Target density for YAl5N6 (P-3m1) and the pressure that yields it

This entry searches for the pressure at which YAl5N6 (P-3m1) has a density of 4.735 g/cm³, within 0.010 g/cm³. All runs use r2SCAN in GPAW. Runs are available only at 0, 4, 8 and 12 GPa.

Starting at 0 GPa gives 4.586 g/cm³. The value is too low, and pressure raises the density. So 4 GPa comes next. It gives 4.661 g/cm³.

A linear estimate from the last two runs puts the target at about 7.9 GPa. The next run is at 8 GPa, the nearest setting. Result: 4.732 g/cm³. This meets the target of 4.735 g/cm³. No further runs.